Calculations with r2SCAN in VASP 6.6.1 are run on one candidate at a time to find which of 14 crystals that contain niobium has a formation energy of −0.3063 eV/atom, within 0.0700 eV/atom.

Earlier calculations supply the mean nearest-neighbour distance for the candidates, tabulated here.

```
candidate     structure  mean nearest-neighbour distance (Å)
Ti2TaNbCu4       P4/mmm                                 2.66
TaNbAs4            P2/m                                 2.61
ZrTi2NbSi4         Pmmm                                 2.62
NbAg               R-3m                                 2.83
TaNb5N6            Imm2                                 2.22
Nb6GaPb            Pm-3                                 2.63
NbW6               C2/m                                 2.73
NbAl2Ni           I-4m2                                 2.68
HfNb3Si2Ge2          Pm                                 2.55
Ti3NbN4           Pm-3m                                 2.15
Nb3Ga        Cu3Au type                                 2.89
ZrNb2Pb3O9           Cm                                 2.12
ZrNb3Mo2C3         P3m1                                 2.18
TiTaNbN3           Amm2                                 2.19
```

In crystals that contain niobium, as earlier results show, a higher formation energy mostly accompanies a larger mean nearest-neighbour distance. The search uses this as a guide.

Starting with NbAg, the calculated formation energy is 0.3095 eV/atom.

Too high, so the search moves to a smaller mean nearest-neighbour distance and takes TaNbAs4, with 2.61 Å. The result is −0.5794 eV/atom.

Drawing a straight line through the last two points gives a mean nearest-neighbour distance of roughly 2.68 Å. Nearest among the rest is NbAl2Ni (2.68 Å), yielding −0.2812 eV/atom.

That matches the target of −0.3063 eV/atom within the tolerance, so this is the crystal looked for, found after three runs.